The question now is which of 10 crystals that contain tantalum has a formation energy of -2.038 eV/atom, to within 0.070 eV/atom. I calculate the formation energy with PBE in GPAW, one candidate at a time. I start from the mean nearest-neighbour distance of the candidates, which is known from earlier calculations:

| candidate | mean nearest-neighbour distance (Å) |
|---|---|
| TaP (NiAs type) | 2.5423 |
| TaSbO4 (Cmmm) | 2.0472 |
| Ti2TaNbN4 (P2/m) | 2.1479 |
| Ta2Co3Mo3 (Amm2) | 2.5850 |
| TaAlCo2 (P4/mmm) | 2.5314 |
| Zr3Ta3Ga4 (Amm2) | 2.6526 |
| TiTaNb2C4 (P2/m) | 2.2134 |
| TaNbO4 (P-42_1m) | 2.0276 |
| TaNbAl2Fe4 (R-3m) | 2.5628 |
| TaW3Si8 (C2/m) | 2.6361 |

I rely on a pattern seen earlier for crystals that contain tantalum: those with a larger mean nearest-neighbour distance mostly show a higher formation energy.

Starting with Zr3Ta3Ga4, I get -0.352 eV/atom.

That is too high, so I turn to a crystal with a smaller mean nearest-neighbour distance: Ti2TaNbN4, at 2.1479 Å. It gives -1.334 eV/atom.

Since the value lies above the target, I choose a crystal with a smaller mean nearest-neighbour distance. This is TaNbO4 (2.0276 Å), which gives -2.558 eV/atom.

Drawing a straight line through the two latest points, I expect the target at a mean nearest-neighbour distance of about 2.0787 Å. I take TaSbO4, at 2.0472 Å, the nearest one left, and obtain -2.010 eV/atom.

This is close enough to the target of -2.038 eV/atom, so I stop here with this crystal after four runs.